**Setting biaxial strain in the (0001) plane to obtain a target maximum zone-centre phonon frequency without LO shift for GaInAsP (R3m)**

The question was which biaxial strain in the (0001) plane gave GaInAsP (R3m) a maximum zone-centre phonon frequency without LO shift of 320.72 cm⁻¹, within 0.50 cm⁻¹. It was answered with calculations using PET-MAD-S 1.6 in UPET. Calculations could be carried out only at -2.4, -1.2, 0, +1.2 and +2.4 %.

The first run, at +2.4 %, gave 316.45 cm⁻¹. The first run sat at one end of the range of settings and fell short of the target. With settings left on one side only, +1.2 % was chosen next. It gave 318.52 cm⁻¹. Following a straight line through the last two points, the target was expected at about -0.1 %. The next run, at 0 %, gave 320.42 cm⁻¹. With the result within the tolerance around the target of 320.72 cm⁻¹, the search was complete after three runs.